The pressure is sought at which CaSc2NbO6 (R32) has a density of 4.27 g/cm³, to within 0.02 g/cm³. The density is calculated with PBE using VASP 6.6.1. Runs can be performed at 0, 3, 6 and 9 GPa, and at no other setting.

Starting at 0 GPa, the calculation returns 4.16 g/cm³.

It is known that pressure raises the density. As the value was too low, the search moved to 6 GPa, and the result was 4.38 g/cm³.

The linear estimate from the last two runs is about 3.0 GPa. The run is made at 3 GPa, the nearest available setting, and gives 4.27 g/cm³.

The deviation from the target is within the tolerance. The search therefore ends.